A search was made for the biaxial strain in the (001) plane at which the mean nearest-neighbour distance of Si2Ge3Sn (I-4m2) equals 2.5014 Å to within 0.0020 Å, using PBE as implemented in CP2K 2026.2. Calculations are available only at -1.5, -0.75, 0, +0.75 and +1.5 %, so the search is confined to these settings.

A first run at +1.5 % produces 2.5049 Å. It is known that stretching a crystal usually moves its atoms apart. As the result so far was too high, the search continued with +0.75 %, yielding 2.4962 Å. The search ended without a suitable setting. The target of 2.5014 Å lies between the results for the neighbouring settings +0.75 % and +1.5 %, but neither comes within the tolerance. The closer of the two is +1.5 %, with 2.5049 Å, and a straight line between the two results reaches the target at about +1.20 %.